We want the pressure at which CdF2 (fluorite) has a band gap of 5.765 eV. A deviation of up to 0.020 eV is acceptable. The calculations use G0W0@PBE in VASP 6.6.1. All crystal structures had been optimized with PBEsol before the calculations. The allowed settings are 0, 3, 6, 9 and 12 GPa, and no others.

Step 1: run at 6 GPa. The value is 5.664 eV. The result is below the target. To learn which way the value moves, we run at 9 GPa. This gives 5.768 eV. This lies within the tolerance, so we are done. If we interpolate between the runs, the exact value 5.765 eV lies at roughly 8.91 GPa.